Target electron affinity within a set of films with (110) faces

This section searches 9 films with (110) faces for one with an electron affinity of 4.780 eV within 0.100 eV. Each candidate's electron affinity is calculated in turn with PBEsol, using Quantum ESPRESSO 7.5. The band gap of each candidate is known from earlier calculations and is listed below.

| candidate | crystal structure | film | band gap (eV) |
|---|---|---|---|
| MgSe(110) | zinc blende | 6.3 Å | 2.60 |
| CaTe(110) | – | 9 Å, Ca at the surface | 1.50 |
| GaAlN2(110) | P4/mmm | 12.4 Å | 0.88 |
| CsCl(110) | rock salt | 7.3 Å | 4.02 |
| Zn2SO(110) | P4/mmm | 7.1 Å | 0.45 |
| GaAs(110) | zinc blende | 6.0 Å | 0.17 |
| Mg2ZnSnO4(110) | – | 8 Å, Sn at the surface | 1.85 |
| BN(110) | zinc blende | 12.7 Å | 2.43 |
| Y2Si2O7(110) | C2/m | 16.1 Å | 4.29 |

In earlier work on films with (110) faces, those with a larger band gap were mostly found to have a smaller electron affinity. Candidates are picked with this in mind.

A first calculation, for Y2Si2O7(110), returns 2.089 eV. This is too low, so a crystal with a smaller band gap comes next: Zn2SO(110), whose band gap is 0.45 eV. It gives 4.744 eV. This crystal is therefore the one being looked for.